# Screening of crystals that contain gallium for a target density

It is to be found which of 14 crystals that contain gallium reaches a density of 5.537 g/cm³ to within 0.100 g/cm³. For this, PBEsol calculations in VASP are run on one candidate at a time. The following table gives the mean atomic mass, already known, for each candidate.

| candidate | mean atomic mass (u) |
|---|---|
| MnGa2SnO6 (P-6m2) | 40.9 |
| Ga6Sb5As (Pm) | 91.8 |
| GaIn3O6 (R32) | 51.0 |
| KGaSeO (Pmm2) | 50.9 |
| Zr6GaTe2 (P-62m) | 96.9 |
| AlGaIn4As6 (P3m1) | 83.8 |
| Ga2In3As2P3 (Imm2) | 72.7 |
| GaIn (C2/m) | 92.3 |
| AlGa5As2N4 (Cm) | 48.5 |
| GaIn6N7 (R3m) | 61.2 |
| La2GaPt2As (Imm2) | 135.4 |
| Al2GaIn2As5 (Cm) | 72.8 |
| Sc3Al2GaN6 (C2/m) | 28.5 |
| GaHgSbS (R3m) | 106.0 |

Among crystals that contain gallium, a higher mean atomic mass has mostly been found together with a higher density in earlier results. The choice of the next candidate is guided by this.

1. A first calculation was made for KGaSeO, giving 3.826 g/cm³.
2. To bring the result up, a candidate with a higher mean atomic mass is needed. The next calculation is for AlGaIn4As6, with a mean atomic mass of 83.8 u, and gives 5.271 g/cm³.
3. From a straight line through the last two points, the target is expected at a mean atomic mass of about 89.9 u. The run was made for Ga6Sb5As, whose mean atomic mass of 91.8 u is closest, giving 5.536 g/cm³.

With this result, the crystal sought is identified, and the search is stopped.